## Locating a target effective hole mass within a set of crystals that contain tellurium

The aim was to identify, among 11 crystals that contain tellurium, a crystal whose effective hole mass is 0.24 mₑ to within 0.01 mₑ, with each candidate calculated in turn by AM05 in SIESTA 5.4.2.

From earlier calculations, the minimum direct gap is available for all candidates. These values are listed below.

| candidate | minimum direct gap (eV) |
|---|---|
| Na2Cd3Te4 (P-43m) | 1.037 |
| Pb5Te4S (I4/mmm) | 0.452 |
| ZnPb3Te3Se (R3m) | 1.028 |
| ZnCdTe2 (P-4m2) | 0.897 |
| MgCd3Te2Se2 (P3m1) | 0.611 |
| SnPb3Te4 (P4/mmm) | 0.372 |
| TlBiTeSe (C2/m) | 0.347 |
| SrTe (rock salt) | 2.785 |
| NaLiHgTe2 (P-4m2) | 0.464 |
| AlCd2AuTe4 (I-42m) | 0.494 |
| AlCd2AgTe4 (I-42m) | 0.982 |

Since earlier results for crystals that contain tellurium show that a larger minimum direct gap mostly goes with a larger effective hole mass, the candidates are chosen with this in mind.

A first calculation for Na2Cd3Te4 gives 0.28 mₑ. Being too high, this led us to a candidate with a smaller minimum direct gap, namely ZnCdTe2 (0.897 eV), for which the calculation gives 0.17 mₑ. With the result below the target, we turned to ZnPb3Te3Se, whose minimum direct gap of 1.028 eV is larger, and found 0.52 mₑ. With the result above the target, we turned to AlCd2AgTe4, whose minimum direct gap of 0.982 eV is smaller, and found 0.25 mₑ. This crystal is therefore the one that was looked for, and the search ends after four runs.